## Value of the pressure for a chosen mean nearest-neighbour distance in KInP2S7 (C2)

The task is to find the pressure at which KInP2S7 (C2) has a mean nearest-neighbour distance of 2.221 Å, within 0.001 Å, using PET-OMat-S in UPET 0.3.1. Calculations are available only at the following settings: 0, 0.5, 1 and 2 GPa.

The first run, at 0 GPa, gives 2.228 Å.

Because pressure usually brings the atoms closer together and the value so far is too high, 0.5 GPa is the setting to try next. It gives 2.221 Å. With this value inside the tolerance, the search is complete after two runs.